**Effective electron mass of crystals that contain zirconium and selection of a candidate**

Among 12 crystals that contain zirconium, a crystal with an effective electron mass of 1.53 mₑ ± 0.04 mₑ is sought. Candidates are calculated one after another using VASP at the r2SCAN level. These calculations start from structures relaxed with a different method, PBE.

The following values of band gap were taken from earlier calculations on the candidates.

```
candidate	band gap (eV)
Zr2SiPbO8 (I-4)	2.436
ZrHfO4 (P2_1)	4.207
KScZr2O6 (Amm2)	3.884
KZr2BiO6 (Amm2)	3.863
ZrAlIn2BO6 (R3m)	2.738
BaSrZrHfO6 (Pmmm)	3.920
CaZrSO2 (P4/mmm)	2.394
CaZrO3 (cubic perovskite)	3.841
Zr3GeO8 (Amm2)	3.047
ZrHfO4 (R-3m)	3.934
CaZrTiPbO6 (F-43m)	2.918
Mg2ZrHfO6 (P4/mmm)	1.397
```

In earlier results for crystals that contain zirconium, the band gap and the effective electron mass mostly rise together: a larger band gap goes with a larger effective electron mass. This trend is used in selecting the next candidate. The search begins with ZrAlIn2BO6, giving 0.93 mₑ. As the last result is too low, ZrHfO4 (R-3m), with a larger band gap (3.934 eV), was calculated next and gave 0.97 mₑ. To bring the value up, the next pick had a larger band gap. It was ZrHfO4 (P2_1), whose band gap was 4.207 eV, and the result was 1.55 mₑ. The value falls within the tolerance, so the search was stopped at this crystal.